The search covers 10 crystals of space group R3m that contain tungsten. Goal: a volume per atom of 10.97 Å³, within 0.30 Å³. Each candidate is run separately with PBE in VASP. Candidates with their known mean atomic mass:

```
candidate  mean atomic mass (u)
ZrVWC2                    70.01
RuWN                      99.64
TiWGeC                    79.09
TaNb2WGe4                105.14
VWCO                      65.70
Hf3TiW8                  171.17
TaNb2WC4                  74.83
V2Co9W                    68.01
TaNb2WSi4                 82.87
TaNb2WP4                  84.31
```

For crystals of space group R3m that contain tungsten, a higher mean atomic mass has mostly come with a larger volume per atom in earlier results, and the choice uses this.

First up: TaNb2WSi4. Result: 16.79 Å³. Too high. A crystal with a lower mean atomic mass comes next: VWCO, at 65.70 u. It gives 10.64 Å³. A straight line through the last two results puts the target at a mean atomic mass of about 66.62 u. Closest among those left is V2Co9W (68.01 u), which gives 11.08 Å³. That matches 10.97 Å³ within the tolerance, so this is the crystal.